This section describes a search for the pressure that brings the lattice parameter c of CdHgTeS (R3m) to 21.65 Å, within a tolerance of 0.01 Å. All runs used Stillinger-Weber in LAMMPS. The setting can take only the values 0, 0.5, 1 and 2 GPa, and no other values were available for the calculations.

We started at 0 GPa, which gives 21.70 Å. Our value is too high. We know that pressure usually shortens the lattice parameters, so the next setting to try is 0.5 GPa, and it yields 21.65 Å. This value is close enough to the target of 21.65 Å, and no further runs are needed.